### Choice of biaxial strain in its plane for a target mean nearest-neighbour distance in NiO2 (single layer)

For NiO2 (single layer) I look for the biaxial strain in its plane that brings the mean nearest-neighbour distance to 1.8865 Å within 0.0020 Å. The runs are PBEsol calculations done in GPAW 26.7.0. I can only run calculations at the following settings: -1.5, 0, +1.5 and +3 %.

The run at 0 % comes first and gives 1.8623 Å. Because stretching a crystal usually moves its atoms apart, a value that is too low tells me which side to search. I choose +1.5 % and obtain 1.8735 Å. The linear estimate through the last two points is +3.2 %. Taking the nearest available setting, +3 %, I obtain 1.8854 Å. This meets the target of 1.8865 Å within the tolerance, so no further run is needed.